Our goal is to find, among 10 films with (11-20) faces, a crystal with an ionisation energy of 5.3 eV, to within 0.1 eV. The ionisation energy is calculated with RPBE in VASP, one candidate at a time. The geometry of each crystal comes from an earlier relaxation with PBE.

Here is the band gap for each candidate, known from earlier calculations:

| candidate | crystal structure | film | band gap (eV) |
|---|---|---|---|
| Pb2TeSe(11-20) | R-3m | 9.0 Å | 1.1 |
| AlInCdO4(11-20) | R3m | 8.4 Å | 1.2 |
| AlInO3(11-20) | R3c | 10.4 Å | 1.8 |
| GeTe(11-20) | R3m | 16.9 Å | 0.7 |
| GaInSbAs(11-20) | R3m | 6.6 Å | 0.3 |
| YScIn2N4(11-20) | – | 7 Å, Y at the surface | 1.2 |
| Cd2TeSe(11-20) | P3m1 | 6.8 Å | 1.7 |
| SiGe2Pb(11-20) | R3m | 4.2 Å | 0.4 |
| AlGa2N3(11-20) | P3m1 | 4.8 Å | 1.3 |
| SiGe2C(11-20) | P3m1 | 7.2 Å | 0.2 |

Earlier results for films with (11-20) faces show that those with a larger band gap mostly have a higher ionisation energy, and we use this to guide the choice. First up is Cd2TeSe(11-20), with an ionisation energy of 5.5 eV. The result exceeds the target. The next choice, AlGa2N3(11-20), has a smaller band gap of 1.3 eV and gives 5.3 eV. This is the one, so we stop the search here.